Locating the share of Si replaced by Ge at which Si (diamond) reaches a set density

The question for Si (diamond) is which share of Si replaced by Ge gives a density of 3.9 g/cm³ within 0.1 g/cm³. Runs with PET-MAD-S 1.6 in UPET settle it. The setting can take the values 0, 25, 50, 75 and 100 %, and runs at intermediate settings are not possible.

A first run at 0 % yields 2.3 g/cm³. Run one was made at the edge of the available settings. Its value was too low, which leaves settings on one side only. Setting 50 % comes next and gives 3.9 g/cm³. With this, the target is met and the search is complete.